**The volume per atom of Al5GaIn2N8 (P3m1) as a function of biaxial strain in the (0001) plane**

This section follows a search for the biaxial strain in the (0001) plane at which the volume per atom of Al5GaIn2N8 (P3m1) equals 11.77 Å³ within 0.03 Å³, using PBE in VASP. The calculations can only be run at the following settings: -1.6, -0.8, 0, +0.8 and +1.6 %.

We start at 0 % and obtain 12.05 Å³. As stretching a crystal usually gives it more volume, and the present value is too high, the search moves towards -0.8 %. With this setting we obtain 11.91 Å³. From a straight line through the two latest points, the target should lie near -1.60 %. The closest setting available, -1.6 %, yields 11.77 Å³. This agrees with the target within the tolerance, which concludes the search.